**Adjustment of biaxial strain in the (001) plane toward a set density for Sn (diamond)**

The density of Sn (diamond) was to be brought to 5.602 g/cm³, within 0.010 g/cm³, by choosing the biaxial strain in the (001) plane. Each run used r2SCAN in VASP. Runs were possible only at -3, -2, -1 and 0 %.

The search started at 0 %, which gave 5.565 g/cm³.
The last value came out too low. As stretching a crystal usually lowers its density, the appropriate side was clear, and -2 % produced 5.689 g/cm³.
From a straight line through the last two points, the target lay at about -0.6 %. A run at the nearest available setting, -1 %, returned 5.626 g/cm³.
The search ended without a match. Neighbouring settings -1 % and 0 % bracketed 5.602 g/cm³, yet both missed the tolerance. -1 % came nearest with 5.626 g/cm³, and a straight line between the two results crossed the target near -0.6 %.